## Finding the pressure that gives AlGaO3 (Cm) the wanted density

Using MACE-MPA-0 in MACE, we look for the pressure at which AlGaO3 (Cm) reaches a density of 4.72 g/cm³, allowing 0.01 g/cm³ either way. Only a fixed set of settings is available for runs, namely 0, 1.5, 3 and 6 GPa.

The first run, at 0 GPa, gives 4.67 g/cm³. We know that pressure raises the density. With the current value too low, that points toward 3 GPa, which comes out at 4.75 g/cm³.

The last two runs, joined by a straight line, point to about 1.9 GPa. So we take 1.5 GPa, the closest available setting, which gives 4.71 g/cm³. This is close enough to the target of 4.72 g/cm³, which ends the search after three runs.